**Strain along [11-20] under uniaxial stress needed for a given density in AlInO3 (R3c)**

The question here is at which strain along [11-20] under uniaxial stress the density of AlInO3 (R3c) reaches 6.40 g/cm³, within 0.01 g/cm³. It is answered with LDA calculations in the unnamed code. Calculations for this entry are available only at -4.5, -3, -1.5 and 0 %.

Starting at -4.5 %, the calculation gives 6.46 g/cm³. So far the result is too high. It is known that stretching a crystal usually lowers its density, so -3 % is the natural next step, and it gives 6.43 g/cm³. Taking a straight line through the previous two runs, the target falls at about -1.5 %, and the closest setting that can be used, -1.5 %, produces 6.40 g/cm³. This meets the target of 6.40 g/cm³ within the tolerance, and the search is complete.